## On locating a prescribed Young's modulus among crystals of three elements

Among 12 crystals of three elements, a crystal is sought whose Young's modulus is 67 GPa, to within 5 GPa. For this purpose the Young's modulus is calculated candidate by candidate with LDA using Quantum ESPRESSO 7.5.

The mean nearest-neighbour distance of each candidate is known from earlier calculations and is listed in the table below.

| candidate | structure | mean nearest-neighbour distance (Å) |
|---|---|---|
| LiIn2Ir | Heusler | 2.756 |
| Al2PN | P-4m2 | 2.043 |
| Al2PN | R-3m | 2.202 |
| TiInAg2 | Heusler | 2.800 |
| MgGeN2 | I-42d | 1.910 |
| BaLiH3 | cubic perovskite | 2.112 |
| SrSn3Te4 | Pm-3m | 3.158 |
| LaSc3B | Pm-3m | 2.567 |
| AlBP2 | P-4m2 | 2.096 |
| MoTeSe | P-6m2 | 2.603 |
| BeHgS2 | R3m | 2.171 |
| Ba2ClF3 | Pn-3m | 2.790 |

For crystals of three elements, a larger mean nearest-neighbour distance has mostly been found to go with a lower Young's modulus in earlier results, and the choice of the next candidate is guided accordingly. The search begins with MgGeN2, and its Young's modulus is found to be 213 GPa. Since the value exceeds the target, a candidate with a larger mean nearest-neighbour distance is chosen, namely TiInAg2 (2.800 Å). The calculation yields 80 GPa. This result is too high, so a crystal with a larger mean nearest-neighbour distance is taken next: SrSn3Te4, with a mean nearest-neighbour distance of 3.158 Å. It gives 65 GPa. The result lies within the tolerance of the target, so this is the crystal that was looked for, and the search is concluded after three runs.